Calculations with PET-OMAD-S in UPET 0.3.1 are used to find the share of Sr replaced by La at which the density of Sr (fcc) comes to 3.611 g/cm³, within 0.200 g/cm³. The choice of setting is confined to 0, 25, 50, 75 and 100 %, as runs cannot be performed anywhere else.

A first run was made at 100 %, giving 6.832 g/cm³. The first run was made at an end of the available range, and the value obtained was too high. Only settings on one side therefore remain, and 75 % is used next. A value of 5.599 g/cm³ is obtained. The linear estimate based on the last two runs is about 35 %. Since 25 % is the nearest available setting, it was chosen, giving 3.606 g/cm³. The value is accepted, since it falls within the tolerance of the target. The search ends after three runs.